What biaxial strain in its plane brings the film height of GeSe (single layer) to 2.630 Å? We accept anything within 0.007 Å and find it with PBEsol calculations in GPAW 26.7.0. The list of possible settings is short: -3, -1.5, 0, +1.5 and +3 %. Nothing outside that list can be run.

At 0 %, our first calculation comes out at 2.651 Å. The result is too high, and we need a second point to know which way to move. At -1.5 % we get 2.684 Å.

A straight line through the last two runs reaches the target at about +1.0 %. The nearest setting we can use is +1.5 %, and it gives 2.616 Å. The settings 0 % and +1.5 % are next to each other, and the target of 2.630 Å falls between their results. Neither is close enough. The better of the two is +1.5 %, giving 2.616 Å. If we join the two results with a straight line, it reaches the target at about +0.9 %.